### Setting the mean nearest-neighbour distance of LaIn6 (P4/nbm) by adjustment of the share of In replaced by Ga

Calculations with VASP 6.6.1, using PBEsol, are employed to determine the share of In replaced by Ga at which the mean nearest-neighbour distance of LaIn6 (P4/nbm) equals 2.803 Å to within 0.020 Å. Calculations are, however, available only at 0, 25, 66.7, 91.7 and 100 %, so the answer must be drawn from these settings alone.

The calculation at 91.7 % returns 2.606 Å. To learn how the value responds, a second calculation is carried out at 100 %, the first having come out too low. It yields 2.581 Å. A linear estimate from the last two points places the target near 26.3 %, so the next run is at 25 %, the closest setting available. It gives 2.808 Å. This falls within the tolerance, and the search concludes after three runs.